The volume per atom of BaSrHf2O6 (P4/mmm) as the strain along [010] under uniaxial stress is varied

We want to know the strain along [010] under uniaxial stress for which the volume per atom of BaSrHf2O6 (P4/mmm) comes to 14.647 Å³ within 0.010 Å³. Calculations with PBE, carried out in VASP 6.6.1, will tell us. Keep in mind that runs are available only at -2, -1, 0, +1 and +2 %, so the answer has to be one of these values.

As a starting point we take 0 %, and the result is 14.498 Å³.
Our current result is too low, and we know that stretching a crystal usually gives it more volume. This tells us which side of the range to search, and the next run, with +2 %, gives 14.646 Å³.
Since the value now falls within the tolerance, no further runs are needed, and the search finishes after two runs.